The biaxial strain in the (100) plane is sought at which the band gap of TiO2 (P4_2/mnm) comes to 1.753 eV, to within 0.010 eV. Runs use PBE with CP2K. The answer is limited to the computed settings, which are -2.4, -1.2, 0, +1.2 and +2.4 %.

A first calculation at 0 % yields 1.792 eV. The value is above the target. With one point the direction is unknown, so the next run is at +2.4 %, giving 1.748 eV. The result lies within the tolerance, and the search stops here.